The minimum direct gap across crystals that contain magnesium and the search for a chosen value

Among 15 crystals that contain magnesium, the search is for a crystal with a minimum direct gap of 3.450 eV, within 0.100 eV, and the candidates are taken one by one and calculated with PBEsol using Quantum ESPRESSO. The mean atomic mass of each candidate is already known and is listed in the table below.

| candidate | mean atomic mass (u) |
|---|---|
| MgZn2CdS4 (R3m) | 49.46 |
| KMgP (P4/nmm) | 31.46 |
| Mg3HgSeS3 (P3m1) | 56.08 |
| Mg2ZnSnO4 (I4mm) | 37.09 |
| Mg3ZnSi4N8 (P1) | 22.67 |
| Mg3Te2S (P-3m1) | 60.03 |
| Mg2ScNbO6 (Pmm2) | 28.25 |
| Mg4SiSnO8 (C2/m) | 26.57 |
| Mg2ZnO3 (C2/m) | 27.00 |
| MgHF (half-Heusler) | 14.77 |
| Mg3Hg2SeS4 (R3m) | 68.13 |
| MgAl4HgO8 (F-43m) | 32.92 |
| NaMgSb (P4/nmm) | 56.35 |
| Mg2ZrHfO6 (P4/mmm) | 41.43 |
| Mg4Zn4Se3S5 (R3m) | 47.25 |

Previous results for crystals that contain magnesium suggest an opposing trend: where the mean atomic mass is higher, the minimum direct gap is mostly smaller, and the search draws on this. Starting with MgHF, the calculation gives a minimum direct gap of 4.134 eV. The result is too high, so a candidate with a higher mean atomic mass is needed, and Mg3ZnSi4N8, at 22.67 u, gives 4.176 eV. Against the rule of thumb, Mg3ZnSi4N8 takes the value further from the target, so the mean atomic mass evidently does not decide the outcome on its own. The search goes on from here. With the value too high, the next choice is MgAl4HgO8, which has a higher mean atomic mass of 32.92 u and gives 2.372 eV. A straight line through the last two results puts the target at a mean atomic mass of about 26.80 u. Among the remaining candidates, Mg2ZnO3 comes nearest, with 27.00 u, and it gives 3.433 eV. This is accordingly the crystal that the search set out to find.